At what biaxial strain in the (0001) plane does MoTeS (P3m1) reach a density of 6.490 g/cm³, to within 0.007 g/cm³? To find out, we run rev-vdW-DF2 calculations in VASP 6.6.1 at several settings. You can choose from 0, +0.5, +1 and +1.5 %. Other settings cannot be run.

We start at 0 % and get 6.633 g/cm³. We know that stretching a crystal usually lowers its density. With the current value too high, the workflow steps to +1 % and obtains 6.533 g/cm³. Drawing a straight line through the last two points puts the target near +1.43 %. We run at +1.5 %, the closest setting we can use, and get 6.485 g/cm³. This is within the tolerance of the target, so the search stops here.